The question is which of 12 crystals that contain lutetium has a formation energy of -1.06 eV/atom. A tolerance of 0.10 eV/atom is allowed. Each candidate is calculated one at a time with PBE in GPAW. The volumes per atom below are taken from earlier calculations, one per candidate.

| candidate | structure | volume per atom (Å³) |
|---|---|---|
| Lu2ScZn9 | P-3m1 | 17.9 |
| LuCo3B2 | P6/mmm | 10.7 |
| LuYIr6B3C | P-6m2 | 13.4 |
| LuScO3 | I4/mcm | 13.5 |
| LaLu2YO6 | Pm | 14.2 |
| LuAl2GaS6 | R3 | 19.5 |
| LuNbO4 | Cmmm | 13.0 |
| Li2LuMg | Heusler | 21.9 |
| LuY2B6 | R-3m | 11.8 |
| LuHf | WC type | 25.2 |
| LuY | CsCl type | 31.2 |
| LuAl2BiO6 | R3 | 10.9 |

For crystals that contain lutetium, volumes per atom and formation energies mostly rise together in earlier results. So a larger volume per atom points to a higher formation energy. The choice follows this rule.

LuY is calculated first. Its formation energy is 0.12 eV/atom. The value is too high. We choose LuHf, whose volume per atom is smaller, at 25.2 Å³. It returns 0.08 eV/atom. This is too high. So a crystal with a smaller volume per atom comes next. That is LuAl2GaS6, with a volume per atom of 19.5 Å³. It gives -1.10 eV/atom. This crystal fits. The search is complete after three runs.